## Matching a wanted transverse speed of sound within crystals of two elements

I searched 9 crystals of two elements for a transverse speed of sound of 3.457 km/s, with a tolerance of 0.200 km/s, calculating one candidate at a time with rVV10 in Quantum ESPRESSO.

Earlier calculations give the mean nearest-neighbour distance of each candidate, listed in the table below.

```
candidate	mean nearest-neighbour distance (Å)
InN (rock salt)	2.3745
MgS (zinc blende)	2.4622
CdS (zinc blende)	2.5659
LaIn (CsCl type)	3.4361
BN (wurtzite)	1.5746
BP (zinc blende)	1.9802
ScN (rock salt)	2.2641
AlRh (CsCl type)	2.6176
MgO (rock salt)	2.1263
```

In earlier results for crystals of two elements, the ones with a larger mean nearest-neighbour distance mostly had a lower transverse speed of sound, which is what I used here.

For BP, my first candidate, the transverse speed of sound is 7.442 km/s. This is too high, so a crystal with a larger mean nearest-neighbour distance is next: AlRh, with 2.6176 Å. It gives 3.355 km/s. That does it: AlRh gives 3.355 km/s, close enough to 3.457 km/s. It took two runs.